Finding the share of Li replaced by Na that gives Li3Sb (Fm-3m) a target lattice parameter a

Target: a lattice parameter a of 7.390 Å for Li3Sb (Fm-3m), within 0.040 Å. The share of Li replaced by Na is varied. Runs use PBEsol in VASP 6.6.1. Runs are available only at 0, 33.3, 66.7, 83.3 and 100 %.

Starting at 33.3 % gives 6.774 Å. That is too low. One run does not show which way to go. A second run is made at 66.7 %. It gives 7.276 Å. Right direction, but not far enough. So the next run is at 83.3 %. Result: 7.370 Å. This meets the target of 7.390 Å. No further runs.